# Searching over biaxial strain in the (001) plane for a target volume per atom in MnFe2Ni2Pd (Cm)

Our question: at what biaxial strain in the (001) plane does the volume per atom of MnFe2Ni2Pd (Cm) reach 11.990 Å³, within 0.020 Å³? We answer it with PBEsol calculations in VASP. We can only run the calculation at a fixed set of settings. These are -1.2, 0, +1.2 and +2.4 %.

First try: -1.2 %. This gives 11.734 Å³. So far the value is too low. Since stretching a crystal usually gives it more volume, the search moves to 0 %. That run gives 11.867 Å³. Draw a straight line through the last two runs. It reaches the target at about +1.1 %. The nearest available setting is +1.2 %. It gives 11.998 Å³. That meets the tolerance. No further runs are needed.